The goal is a band gap of 2.7 eV, within 0.1 eV, among 8 crystals that contain aluminium. We calculate candidates one by one with PBE+U in VASP 6.6.1. We take the structures from an earlier relaxation with PBE. The known mean atomic mass of every candidate appears in the following table.

| candidate | structure | mean atomic mass (u) |
|---|---|---|
| AlAuO2 | R-3m | 64.0 |
| SrZrAl2O6 | Imm2 | 32.9 |
| Al2O3 | R-3c | 20.4 |
| SrTiAl2O6 | Imm2 | 28.5 |
| SrHfAl2O6 | Imm2 | 41.6 |
| Y2AlFeO6 | Fm-3m | 35.7 |
| ScAlO3 | R-3c | 24.0 |
| SrAl2SnO6 | Imm2 | 35.6 |

For crystals that contain aluminium, earlier results link a higher mean atomic mass to a smaller band gap in most cases, and we pick candidates accordingly.

The first candidate is Y2AlFeO6, and its band gap comes out as 1.9 eV. Too low, so we pick SrTiAl2O6, with a lower mean atomic mass of 28.5 u, and get 2.7 eV. The search therefore ends with this crystal as the one we are looking for.